# Search over pressure for the density of V2CdO6 (Fm-3m)

Target: a density of 5.243 g/cm³ for V2CdO6 (Fm-3m), within 0.020 g/cm³. Setting varied: pressure. Method: MACE-MPA-0 in MACE. Values are available at 0, 5, 10, 15 and 20 GPa. Other settings have no entries.

Run 1 is at 10 GPa. The result is 5.089 g/cm³. Because pressure raises the density, a value that is too low calls for a move to 15 GPa. The run with 15 GPa gives 5.199 g/cm³.

The last step went the right way but not far enough. The next run is at 20 GPa, further on. It gives 5.301 g/cm³. No available setting works. 15 GPa gives a result on one side of 5.243 g/cm³ and 20 GPa on the other. They are neighbours. Both miss the tolerance. The nearest result is 5.199 g/cm³, from 15 GPa. Interpolating between the two gives about 17.2 GPa.